Finding the pressure that gives ZrHfO4 (R-3m) the wanted lattice parameter c

At which pressure does the lattice parameter c of ZrHfO4 (R-3m) reach 17.463 Å, within 0.007 Å? To answer this, we ran AM05 calculations in SIESTA. Runs exist for 0, 1.5, 3, 4.5 and 6 GPa and for no other settings.

A first calculation at 4.5 GPa comes out at 17.429 Å.
So far the result is too low. We know that pressure usually shortens the lattice parameters, so the search moves to 1.5 GPa. That run gives 17.502 Å.
The last two points, joined by a straight line, hit the target at about 3.1 GPa. At 3 GPa, the nearest setting on offer, the result is 17.463 Å.
That is within the tolerance, so the search stops here.